Using Quantum ESPRESSO with PBE, we calculate the ionisation energy of 15 films that contain aluminium, one at a time, until one reaches 8.34 eV within 0.10 eV. From earlier calculations, the candidates have the following values of band gap.

```json
[
  {"candidate": "AlBN2(11-20)", "crystal structure": "–", "film": "9 Å, N at the surface", "band gap (eV)": 2.48},
  {"candidate": "Al2InSb3(11-20)", "crystal structure": "P3m1", "film": "9.0 Å", "band gap (eV)": 0.84},
  {"candidate": "GaAlN2(11-20)", "crystal structure": "R3m", "film": "4.7 Å", "band gap (eV)": 1.32},
  {"candidate": "AlN(10-10)", "crystal structure": "wurtzite", "film": "10.9 Å", "band gap (eV)": 2.62},
  {"candidate": "Al3GaPN3(11-20)", "crystal structure": "P3m1", "film": "8.2 Å", "band gap (eV)": 1.04},
  {"candidate": "Al2CS(11-20)", "crystal structure": "R-3m", "film": "6.4 Å", "band gap (eV)": 0.47},
  {"candidate": "Sc2AlN3(001)", "crystal structure": "I4/mmm", "film": "13.1 Å", "band gap (eV)": 0.18},
  {"candidate": "AlInSbAs(110)", "crystal structure": "P222_1", "film": "13.1 Å", "band gap (eV)": 0.83},
  {"candidate": "AlGaAsN(11-20)", "crystal structure": "R3m", "film": "5.4 Å", "band gap (eV)": 0.29},
  {"candidate": "AlGaO3(100)", "crystal structure": "C2/m", "film": "5.9 Å", "band gap (eV)": 3.00},
  {"candidate": "AlPO4(100)", "crystal structure": "I-4", "film": "10.2 Å", "band gap (eV)": 3.84},
  {"candidate": "Al2Ga3As5(11-20)", "crystal structure": "R3m", "film": "4.1 Å", "band gap (eV)": 1.73},
  {"candidate": "ScAlGaN3(11-20)", "crystal structure": "P3m1", "film": "4.6 Å", "band gap (eV)": 0.45},
  {"candidate": "InAlN2(11-20)", "crystal structure": "R3m", "film": "6.7 Å", "band gap (eV)": 0.95},
  {"candidate": "Al3In3Sb2AsP3(10-10)", "crystal structure": "P31m", "film": "12.6 Å", "band gap (eV)": 0.67}
]
```

For films that contain aluminium, earlier results suggest that the ionisation energy is mostly higher where the band gap is larger, and the search follows this trend. Starting with AlGaO3(100), we obtain an ionisation energy of 6.84 eV. The value is too low, and AlPO4(100), having a larger band gap of 3.84 eV, is therefore examined. It gives 8.37 eV. This crystal is the one we were looking for, and the search ends here after two runs.